The pressure is sought at which LuYGaN3 (Imm2) has a lattice parameter b of 4.6926 Å within 0.0050 Å. Each run is a PBE calculation in VASP 6.6.1. The accessible settings are limited to 0, 3, 6, 9 and 12 GPa.

The first run, at 3 GPa, gives 4.7613 Å.

The value so far is too high. Since pressure usually shortens the lattice parameters, the next setting is 9 GPa, which gives 4.7079 Å.

A linear estimate from the last two runs puts the target near 10.7 GPa. The closest setting available is 12 GPa, which gives 4.6840 Å.

The search ends without a match. Settings 9 GPa and 12 GPa are neighbours whose results bracket 4.6926 Å, yet both fall outside the tolerance. Closest is 12 GPa, at 4.6840 Å, and a straight line between the two results meets the target near 10.9 GPa.